Among 17 crystals of space group P3m1, one with a maximum zone-centre phonon frequency without LO shift of 337.3 cm⁻¹, within 20.0 cm⁻¹, is sought. Calculations use PBEsol in the unnamed plane-wave code, for one candidate at a time. For each candidate, the bulk modulus is known from earlier work. The table collects these results.

```json
[
  {"candidate": "ZrHf2TaN4", "bulk modulus (GPa)": 293.6},
  {"candidate": "TiTaCN", "bulk modulus (GPa)": 304.8},
  {"candidate": "Ge7Sn", "bulk modulus (GPa)": 62.3},
  {"candidate": "TiV3Al2C2", "bulk modulus (GPa)": 173.8},
  {"candidate": "AlGa2In3P6", "bulk modulus (GPa)": 74.1},
  {"candidate": "TiCuAg", "bulk modulus (GPa)": 126.5},
  {"candidate": "Al5GaP3N3", "bulk modulus (GPa)": 117.1},
  {"candidate": "ZrHfCO", "bulk modulus (GPa)": 218.4},
  {"candidate": "Al3Sb2As", "bulk modulus (GPa)": 58.2},
  {"candidate": "Al4SbAs2P", "bulk modulus (GPa)": 68.9},
  {"candidate": "ZnCuS2", "bulk modulus (GPa)": 85.5},
  {"candidate": "Al3NiCu", "bulk modulus (GPa)": 130.0},
  {"candidate": "AlGaIn4N6", "bulk modulus (GPa)": 150.0},
  {"candidate": "AlGaCO", "bulk modulus (GPa)": 127.3},
  {"candidate": "AlInCO", "bulk modulus (GPa)": 116.4},
  {"candidate": "Zn5HgTe5S", "bulk modulus (GPa)": 50.2},
  {"candidate": "Si2GeSnC2", "bulk modulus (GPa)": 116.7}
]
```

Earlier results for crystals of space group P3m1 show that those with a higher bulk modulus mostly have a higher maximum zone-centre phonon frequency without LO shift. This guides the choice of candidate.

First comes Si2GeSnC2. Its result is 789.0 cm⁻¹. Too high. The next candidate should have a lower bulk modulus. Al3Sb2As, at 58.2 GPa, gives 356.8 cm⁻¹. This is the crystal that was looked for. The search took two runs.